The minimum optical phonon frequency of LiRh2As (Heusler) is to be brought to 179.3 cm⁻¹, within 2.0 cm⁻¹, by choice of the pressure. Runs at several settings are calculated with PET-OMat-S in UPET. Runs may be carried out at 0, 3, 6 and 12 GPa, and at no other settings.

At 0 GPa, a value of 170.7 cm⁻¹ is found in the first run. Too low a value was returned by the first run, made at an extreme setting. This left settings on a single side, of which 6 GPa was taken next. It gave 186.5 cm⁻¹.

About 3.3 GPa is obtained as a linear estimate from the last two runs. 3 GPa is the nearest setting available, and 178.8 cm⁻¹ is found there. With this, the target of 179.3 cm⁻¹ is met within the tolerance, and the search is ended.